We want the thickness of a film with (100) faces at which the electron affinity of SiGeN2O (P2_1) comes to 3.91 eV, give or take 0.02 eV. Calculations with PBEsol in the unnamed code should tell us. We can run the calculations at 4.8, 9.6, 14.4 and 19.2 Å and at no other settings.

At 4.8 Å, the first result is 4.18 eV. Too high at the very first setting, which was already at the edge of the range. So the search can only continue on one side, and 14.4 Å is the next stop. It returns 3.80 eV. Between 4.8 Å and 14.4 Å is where the target must be, so 9.6 Å is next. That run gives 3.90 eV. Good enough: it is inside the tolerance band around 3.91 eV, so no further runs are needed.

The runs described above are gathered in the following table, listed in the order they were run.

```
thickness (Å)  electron affinity (eV)
4.8                              4.18
14.4                             3.80
9.6                              3.90
```